Among 11 crystals that contain gallium, a crystal with a minimum direct gap of 0.577 eV within 0.060 eV is sought. The minimum direct gap is calculated for one candidate at a time, with SCAN in VASP.

For each candidate, the formation energy has been obtained in earlier calculations. The values are as follows.

<table>
<tr><th>candidate</th><th>formation energy (eV/atom)</th></tr>
<tr><td>Ga3InN4 (P-4m2)</td><td>−0.45</td></tr>
<tr><td>GaInSbP (P3m1)</td><td>−0.23</td></tr>
<tr><td>ScGaN2 (P3m1)</td><td>−1.21</td></tr>
<tr><td>GaB3P4 (P-43m)</td><td>−0.27</td></tr>
<tr><td>Al3GaIn4N8 (Cm)</td><td>−0.67</td></tr>
<tr><td>Ga2AsP (Pmn2_1)</td><td>−0.40</td></tr>
<tr><td>Al3Ga2In3N8 (Pm)</td><td>−0.76</td></tr>
<tr><td>Ga3InP4 (P-4m2)</td><td>−0.41</td></tr>
<tr><td>GaAlSb2 (P3m1)</td><td>−0.17</td></tr>
<tr><td>YGa2InN4 (I-4)</td><td>−0.70</td></tr>
<tr><td>GaInN2 (R-3m)</td><td>0.03</td></tr>
</table>

A trend is known from earlier results for crystals that contain gallium: a higher formation energy mostly goes with a smaller minimum direct gap. It is applied here to guide the choice. For Ga2AsP, the first candidate, a minimum direct gap of 1.143 eV is obtained. With the result too high, GaInSbP is calculated next, as its formation energy of −0.23 eV/atom is higher. The value obtained is 0.162 eV. The last two results, joined by a straight line, point to a formation energy of about −0.30 eV/atom. The candidate GaB3P4, with −0.27 eV/atom, lies closest and gives 0.715 eV. For the target of 0.577 eV, the formation energy of the wanted crystal is placed between −0.27 eV/atom and −0.23 eV/atom by the results so far and the search rule. No remaining candidate was found in this range. Of the three runs made, the closest result was given by GaB3P4, at 0.715 eV.